Target for this search: a lattice parameter a of 5.861 Å for PbS (rock salt), within 0.007 Å, set by choosing the pressure. The runs are done with PBEsol in CP2K. At present, the calculations can be carried out at 0, 1.5, 3 and 4.5 GPa only.

The first run, at 0 GPa, gives 5.958 Å. So far the result is too high. It is known that pressure usually shortens the lattice parameters. Following this, the search moves to 3 GPa and obtains 5.865 Å. This lies within the tolerance, so the search ends here.